# Finding the strain along [100] under uniaxial stress at which AlIn2As3 (Pm) reaches a given transverse strain

Aim: find the strain along [100] under uniaxial stress at which AlIn2As3 (Pm) has a transverse strain of -0.326 % (tolerance 0.070 %). Method: PBEsol, run in VASP. Possible settings for the runs: -2.4, -1.2, +1.2 and +2.4 % only.

At -1.2 % the result is 0.334 %. +2.4 % next, because the value is too high and a crystal that is stretched in one direction usually shrinks across it. Result: -0.636 %. A straight line through the last two runs reaches the target at about +1.2 %. Nearest available setting is +1.2 %, which gives -0.323 %. This is close enough to -0.326 %, so the search ends here, after three runs.